### Density of Ba2TiSnO6 (Amm2) as a function of strain along [001] under uniaxial stress

Target: a density of 6.417 g/cm³ ± 0.008 g/cm³ for Ba2TiSnO6 (Amm2), by adjusting the strain along [001] under uniaxial stress. Calculations: PBE, VASP 6.6.1. Runs are only possible at the settings -2, -1, 0, +1 and +2 %.

We start at 0 % and obtain 6.349 g/cm³. Stretching a crystal usually lowers its density. With the value so far too low, the search continues at -1 %, which yields 6.390 g/cm³. From a linear estimate the target lies at about -1.7 %. Running at the nearest setting, -2 %, yields 6.432 g/cm³. The search ends without a match. The target of 6.417 g/cm³ falls between the results of the neighbouring settings -2 % and -1 %, and both miss it by more than the tolerance. -2 % comes closest, at 6.432 g/cm³. Linear interpolation puts the target near -1.6 %.